The band gap of Ba2LaRuO6 (P-1) is to be brought to 2.150 eV, with a tolerance of 0.006 eV, by varying the pressure. All values are obtained from HSE06 calculations in VASP 6.6.1. It is assumed that runs are possible at 0, 4, 8 and 16 GPa and at no other settings.

A first run is made at 0 GPa, and a value of 2.211 eV is obtained. At the first setting, which lies at one end of those available, the value is too high. It follows that the next candidate is 8 GPa. This run gives 2.151 eV. The target of 2.150 eV is thus met within the tolerance, and the search is complete after two runs.